Using LDA in the unnamed code, I searched for the pressure at which Mo2C (Pbcn) has a lattice parameter c of 5.1231 Å, within 0.0020 Å. I can only run the calculation at the following settings: 0, 2.5, 5 and 7.5 GPa.

A first calculation at 0 GPa gives 5.1488 Å. The current value is too high. From physics, pressure usually shortens the lattice parameters. The next setting is therefore 5 GPa, and there the value is 5.1230 Å.

I accepted this value, since it lies within the tolerance, and made no further runs. Interpolated between the runs, the value of exactly 5.1231 Å lies at about 4.98 GPa.